# Finding the strain along [010] under uniaxial stress that gives AlIn2Se3 (P1) the wanted volume per atom

The goal is a volume per atom of 28.06 Å³ for AlIn2Se3 (P1), with a tolerance of 0.02 Å³, and the setting we vary is the strain along [010] under uniaxial stress. Each run is an r2SCAN+D3(BJ) calculation in VASP. Runs exist for 0, +1.2, +2.4 and +3.6 %. Those are the only settings we can pick from.

Our first setting is +3.6 %, and it gives 28.37 Å³.

The value so far is too high. We know that stretching a crystal usually gives it more volume, so the next setting should lie on the side that corrects this. That points to +1.2 %, which gives 28.06 Å³.

At +1.2 %, with 28.06 Å³, we're within the tolerance, and we can stop after two runs.